This section looks for one among 13 crystals of four elements with a minimum direct gap of 3.385 eV, within 0.100 eV. Candidates are calculated one at a time with PBEsol in VASP. The table below lists the formation energy of each candidate. These values come from earlier calculations.

| candidate | structure | formation energy (eV/atom) |
|---|---|---|
| YSc2InN4 | R3m | -1.4400 |
| Y5ScTa2O14 | C2/m | -3.4475 |
| BaLa2HfO6 | R32 | -3.0975 |
| Hg2Pb2Te3Se | Pm | -0.2222 |
| GaAgSeS | I2_12_12_1 | -0.4629 |
| Ga2InAs2P | I-4m2 | -0.2671 |
| Ca2ZrHfO6 | P4/mmm | -3.2885 |
| HfTiAl4O10 | Amm2 | -3.1936 |
| Hg2SiH2O5 | Imm2 | -1.2400 |
| YAl2GaN4 | I4/mmm | -0.9464 |
| K2CuSbCl6 | Fm-3m | -1.2479 |
| VBi2PO8 | I-4 | -2.0234 |
| Li2SiPbO4 | P3_121 | -2.2376 |

For crystals of four elements, a higher formation energy mostly goes with a smaller minimum direct gap. The search uses this as a guide. Hg2SiH2O5 is the first candidate. Its minimum direct gap is 1.060 eV. This is too low. So the next candidate should have a lower formation energy. It is Y5ScTa2O14, with a formation energy of -3.4475 eV/atom. It gives 3.449 eV. This is the crystal that was looked for. The search ends here.